### A crystal with a chosen Young's modulus from among crystals of space group R3

Which of 11 crystals of space group R3 has a Young's modulus of 39 GPa, within 6 GPa? We calculate the Young's modulus one candidate at a time with SevenNet-l3i5 in SevenNet. From earlier calculations, the candidates have the following values of volume per atom.

```
candidate   volume per atom (Å³)
Pd4Si3Ge                  14.759
TaNbAg2O6                 12.674
LiAlSn2O6                 10.932
HfTiGaCuO6                10.994
CaZnSn2O6                 12.925
AlGaIn2O6                 11.214
ZrTiCo2O6                 11.267
Zn6Se5S                   23.125
ScAl3O6                    9.460
YAl2GaO6                  10.382
YAlO3                     12.424
```

Earlier results for crystals of space group R3 show that those with a larger volume per atom mostly have a lower Young's modulus, which guides our choice among them.

The first result, for YAl2GaO6, is 207 GPa. To bring the value down, the search moves to a larger volume per atom and takes Pd4Si3Ge (14.759 Å³), which gives 39 GPa. This is the crystal we were after, which completes the search.